**Crystals of space group I4/mmm: picking one by its basal-plane thermal expansion coefficient at 300 K**

We have 10 crystals of space group I4/mmm and want one whose basal-plane thermal expansion coefficient at 300 K is 9.92 ×10⁻⁶/K, give or take 0.30 ×10⁻⁶/K. We calculate the basal-plane thermal expansion coefficient at 300 K for one candidate after another with PBEsol in VASP 6.6.1.

Here is the bulk modulus for each candidate, taken from earlier calculations.

```
candidate	bulk modulus (GPa)
TaNi2	236.1
TaAl3	139.2
VSi2	184.7
ScAu2	139.7
ScAg2	104.3
LaC2	102.0
ScCu2	114.7
YC2	123.5
Ba2Hg	17.8
HfAu2	178.7
```

We lean on a trend from earlier results. In crystals of space group I4/mmm, the ones with a higher bulk modulus mostly show a smaller basal-plane thermal expansion coefficient at 300 K, and that tells us where to look.

Our first calculation, for ScAu2, gives a basal-plane thermal expansion coefficient at 300 K of 11.51 ×10⁻⁶/K. That is too high, so we pick a crystal with a higher bulk modulus: HfAu2, at 178.7 GPa, which gives 9.88 ×10⁻⁶/K. Here we find it: this is the crystal we are after.